One at a time, candidates from 9 crystals that contain oxygen are calculated with G0W0@r2SCAN in VASP 6.6.1 until one shows a band gap of 2.8 eV, within 0.2 eV. The structures entering these calculations are those obtained earlier by relaxation with HSE06+D3.

Below, each candidate is listed with its mean atomic mass, which is already known.

| candidate | structure | mean atomic mass (u) |
|---|---|---|
| CaCl2O4 | Ccce | 25.0 |
| RuO4 | C2/c | 33.0 |
| HC5SIO | P2_1/c | 26.2 |
| H2C4NO | P2_1/c | 10.0 |
| FeC5O5 | C2/c | 17.8 |
| CSO | R3m | 20.0 |
| SO2 | Aea2 | 21.4 |
| CO2 | rutile | 14.7 |
| HgO | Pnma | 108.3 |

Among crystals that contain oxygen, a higher mean atomic mass has mostly gone together with a smaller band gap in earlier results, and the choice of candidates follows this trend. First, HC5SIO is calculated. Its band gap comes out as 3.3 eV. Too high a result calls for a higher mean atomic mass. The choice falls on RuO4, whose mean atomic mass is 33.0 u, and it gives 5.6 eV. Contrary to the rule of thumb, the result for RuO4 moved away from the target. The mean atomic mass does not settle the matter, so further candidates follow. Since the value is too high, HgO is chosen next for its higher mean atomic mass of 108.3 u. It yields 2.7 eV. This crystal is therefore the one sought, and the search ends.